Exercise: at which biaxial strain in the (0001) plane does the in-plane stress of CdZnS2 (P3m1) reach 1.0 GPa, within 0.2 GPa? We answer this with LDA calculations in SIESTA. Consider only -2, -1, +1 and +2 %, since runs at any other setting are not possible here.

We begin at +2 % and obtain 2.2 GPa.

With the value too high, the next setting is chosen on the side indicated by the fact that more stretching needs more tensile stress. This is +1 %, and the result is 1.1 GPa. Since this agrees with the target 1.0 GPa within the tolerance, the search stops here.